Finding a crystal with a given density of states near the Fermi level among crystals that contain tantalum

Which of 11 crystals that contain tantalum has a density of states near the Fermi level of 0.64 states/eV per atom, within 0.03 states/eV per atom? We calculate the density of states near the Fermi level one candidate at a time with PBEsol in VASP.

Earlier calculations give the mean nearest-neighbour distance of each candidate, listed below.

```
candidate	mean nearest-neighbour distance (Å)
TaVH (Cm)	1.827
Zr2TaC2N (P3m1)	2.250
Ta3Ga2 (P4/mbm)	2.547
TaNbSi (Ima2)	2.593
TaPd (R-3m)	2.828
ZrTaCN (R-3m)	2.233
TaRu2 (cubic Laves)	2.666
Ta2WMoP4 (P3m1)	2.473
TaNbMo4 (Cmmm)	2.730
TaNbV4 (F-43m)	2.639
TiTa2CN2 (P-3m1)	2.160
```

The choice is guided by earlier results for crystals that contain tantalum: where the mean nearest-neighbour distance is larger, the density of states near the Fermi level is mostly higher as well. Starting from TaNbV4, the calculated density of states near the Fermi level is 1.51 states/eV per atom. Above target, so we choose a smaller mean nearest-neighbour distance. TiTa2CN2 (2.160 Å) gives 0.40 states/eV per atom. A linear estimate based on the last two results gives a mean nearest-neighbour distance of about 2.264 Å. Of the remaining crystals, Zr2TaC2N is closest at 2.250 Å, and its result is 0.30 states/eV per atom. Contrary to the rule of thumb, Zr2TaC2N moved further from the target. Mean nearest-neighbour distance alone does not decide the outcome, and we carry on. Since the result falls short, the next pick has a larger mean nearest-neighbour distance: Ta2WMoP4 at 2.473 Å, yielding 0.41 states/eV per atom. The value lies below the target. Next is TaNbSi, whose mean nearest-neighbour distance of 2.593 Å is larger, and it gives 0.62 states/eV per atom. The search is therefore over: this crystal meets 0.64 states/eV per atom.